We searched 12 crystals of space group Pn-3m for a density of 8.6 g/cm³ (within 0.3 g/cm³). The density of each candidate was computed in turn with r2SCAN in VASP 6.6.1. The table below gives the mean atomic mass of each candidate, which is known beforehand.

| candidate | mean atomic mass (u) |
|---|---|
| Ni2Si3Ge | 45.71 |
| Rb3LiO2 | 49.22 |
| Hg2S | 144.41 |
| SiC2N4 | 15.45 |
| Hg3Sb2 | 169.06 |
| Co2Si3Ge | 45.79 |
| Hg3P2 | 132.74 |
| Cu2Se | 68.69 |
| K3LiO2 | 26.04 |
| LiCu3O2 | 38.26 |
| Zn3P2 | 51.62 |
| Na3LiO2 | 17.98 |

Earlier work on crystals of space group Pn-3m shows that their mean atomic mass and density mostly rise together: a higher mean atomic mass tends to mean a higher density. This informs our choice. The first candidate is Cu2Se, with a density of 4.9 g/cm³. The result falls short of the target, which points to a higher mean atomic mass. We therefore take Hg2S (144.41 u) and obtain 6.5 g/cm³. The value lies below the target, so we move to Hg3Sb2, whose higher mean atomic mass of 169.06 u should help. It gives 8.8 g/cm³. This is close enough to 8.6 g/cm³ to satisfy the tolerance, and we take this crystal as the result.